From a set of 10 crystals that contain barium, a crystal with a mean nearest-neighbour distance of 1.926 Å (tolerance 0.040 Å) is sought. The calculations are carried out with PET-MAD-S 1.6 in UPET 0.3.1, for one candidate at a time. The following table lists the candidates together with their mean atomic mass, which is already known.

| candidate | structure | mean atomic mass (u) |
|---|---|---|
| BaSi2 | CdI2 type | 64.5 |
| BaLiBi | P-6m2 | 117.8 |
| Ba6NaSc | P-6m2 | 111.5 |
| Ba3Mg2Hf3Sb10 | Amm2 | 123.0 |
| BaGaGeF | P4/nmm | 74.7 |
| Ba2YCu3O7 | Pmmm | 51.2 |
| BaMoO4 | I4_1/a | 49.5 |
| BaSrHf2O6 | Fm-3m | 67.8 |
| Ba2Cd2BiAsF2 | P4mm | 102.7 |
| BaAgF3 | cubic perovskite | 60.4 |

Previous results for crystals that contain barium suggest that the mean nearest-neighbour distance is mostly larger when the mean atomic mass is higher, and the candidates are chosen accordingly. The first candidate is BaSi2, whose mean nearest-neighbour distance comes out as 2.726 Å. Too high, so BaMoO4 is tried next, with a lower mean atomic mass of 49.5 u. Its result is 1.935 Å. The result is within the tolerance, and the search ends with this crystal.